The aim is to find the pressure that gives Ag (fcc) a density of 12.13 g/cm³, within 0.07 g/cm³. This is worked out with a series of calculations using PBEsol in the unnamed code. Results can be obtained for 0, 5, 10, 15 and 20 GPa and nothing in between.

A first calculation at 0 GPa yields 10.75 g/cm³. With the current value too low, we can use a simple physical fact. Pressure raises the density. Following this, the search moves to 10 GPa and obtains 11.52 g/cm³. A straight line through the last two runs reaches the target at about 17.9 GPa. The nearest available setting is 20 GPa, which gives 12.12 g/cm³. With this result inside the tolerance, the search is complete after three runs.